**A survey of crystals of three elements in search of a wanted bulk modulus**

We want to find, among 11 crystals of three elements, one whose bulk modulus is 246.15 GPa to within 10.00 GPa. Each candidate is calculated in turn with r2SCAN in the unnamed plane-wave code. Earlier calculations give the volume per atom for every candidate, as listed in the following table.

```
candidate  structure  volume per atom (Å³)
ZrW3N4         Pm-3m                  10.6
In3AsP2         P3m1                  26.6
ThRu3B2       P6/mmm                  13.5
Ti2Al5Mo      P4/mmm                  15.5
TaAg2Pt2          Cm                  16.2
MgBe3O4         P3m1                   8.1
B6AsN5            Cm                   7.1
Mg2Be9Ga       P-62m                  11.2
Sc3NbN4        Pm-3m                  11.0
MgSn2Bi2        R-3m                  30.1
TaVN2           Imm2                   9.7
```

Earlier results help here. Among crystals of three elements, those whose volume per atom is larger mostly have a bulk modulus that is lower, and this guides the choice.

The first candidate is ZrW3N4, and its bulk modulus comes out as 343.94 GPa. The value lies above the target, so the next candidate should have a larger volume per atom. We choose TaAg2Pt2 (16.2 Å³) and obtain 189.09 GPa. A straight line through the last two results puts the target at a volume per atom of about 14.1 Å³. Of the remaining candidates, ThRu3B2 comes nearest with 13.5 Å³, and it gives 241.97 GPa. ThRu3B2 meets the target with 241.97 GPa, after three runs in total.